This workflow looks for the biaxial strain in the (001) plane that brings the in-plane stress of GeC (zinc blende) to 3.2 GPa, with a tolerance of 0.7 GPa. The calculations use PBE in Quantum ESPRESSO. No run can be made at settings other than -2, -1, +1 and +2 %.

The search starts at -2 %, where the result is -7.4 GPa.

The next setting follows from the fact that more stretching needs more tensile stress. Since the value so far is too low, the run is made at -1 %, and the result is -3.6 GPa.

From the last two runs, a linear estimate puts the target at about +0.8 %. The run is made at +1 %, the nearest available setting, and gives 3.3 GPa.

With this result inside the tolerance, the workflow stops, having used three runs in total.